Finding the biaxial strain in the (001) plane that gives InCu7O4 (C2/m) the desired band gap

The aim here is to find the biaxial strain in the (001) plane at which the band gap of InCu7O4 (C2/m) reaches 0.50 eV within 0.01 eV, using PBE calculations in GPAW. Runs are available at 0, +1.2, +2.4 and +3.6 % and at no other settings, which means the setting in question can only be one of these.

The initial run is made at +2.4 % and gives 0.63 eV. Since the value is too high and one run cannot indicate the direction, a second calculation is carried out at +3.6 %, with a result of 0.65 eV. That step led in the wrong direction, and a run on the opposite side, at +1.2 %, yields 0.57 eV. From a straight line through the last two runs, the target should be reached at about -0.9 %. The next run is therefore made at 0 %, the nearest setting available, and gives 0.50 eV. Since the value is within the tolerance, the search ends at this run, having used four runs in total.